The biaxial strain in the (010) plane at which the density of states near the Fermi level of TiNi (P2_1/m) equals 0.78 states/eV per atom, to within 0.01 states/eV per atom, is found by calculations in the unnamed code with PBE. Admissible settings: -4.5, -3, -1.5 and 0 %. No intermediate values can be computed.

First run: 0 %, result 0.71 states/eV per atom. The first run lies at a limit of the range, and its result is too low. Only one direction is left. The run at -1.5 % gives 0.74 states/eV per atom. From the last two runs, a straight line puts the target near -3.5 %. Taking the closest setting, -3 %, gives 0.78 states/eV per atom. The deviation from the target 0.78 states/eV per atom is within the tolerance. The search ends here.